# Finding the biaxial strain in the (001) plane that gives GaIn3As4 (P-43m) a chosen volume per atom

The volume per atom of GaIn3As4 (P-43m) is to reach 26.4 Å³ within 0.1 Å³. The biaxial strain in the (001) plane needed is found by calculations with PBEsol in Quantum ESPRESSO. Of all settings, only -1.5, 0, +1.5 and +3 % can be used for runs.

First run at 0 % gives 26.8 Å³. -1.5 % comes next, because the value is too high and stretching a crystal usually gives it more volume. It yields 26.4 Å³. The search is complete after two runs, as this result lies within tolerance.